## Finding the strain along [001] under uniaxial stress for a set maximum zone-centre phonon frequency without LO shift in SrTiO3 (cubic perovskite)

Here, PBE calculations in GPAW 26.7.0 locate the strain along [001] under uniaxial stress that gives SrTiO3 (cubic perovskite) a maximum zone-centre phonon frequency without LO shift of 527.0 cm⁻¹ to within 0.8 cm⁻¹. Only the settings -1, 0, +1 and +2 % are available for this search.

At 0 %, the first calculation gives 510.5 cm⁻¹. The result lies below the target. A second run at +2 % shows the direction and gives 510.3 cm⁻¹.

The last step went the wrong way, so the next run lies on the other side, at -1 %. It gives 526.9 cm⁻¹. The value falls within the tolerance of the target, which ends the search.